At what strain along [1-100] under uniaxial stress does the volume per atom of SiGe5N8 (R-3m) reach 9.497 Å³, within 0.010 Å³? To be settled by r2SCAN calculations in VASP. The available settings are -3.6, -2.4, -1.2 and 0 %. No runs are possible between or beyond them.

Began at 0 % and got 9.639 Å³.

The result is too high, and stretching a crystal usually gives it more volume. Moved to -2.4 % accordingly, which gives 9.497 Å³. This is close enough to 9.497 Å³, so the search ends here, after two runs.